Suppose we need the maximum atomic spin moment of MnFeNi6 (P4/mmm) to be 3.55 μB, within 0.02 μB. Calculations with PBE in VASP tell us which share of Ni replaced by Pt achieves this. Calculations are available only at the following settings: 0, 33.3, 41.7, 75 and 100 %.

Starting at 0 %, the result is 3.37 μB. The opening run was placed at the edge of the range of settings. Its result fell short of the target, which leaves only the settings on one side to explore. Moving to 33.3 % gives 3.55 μB. This is within the tolerance, so the search ends here after two runs.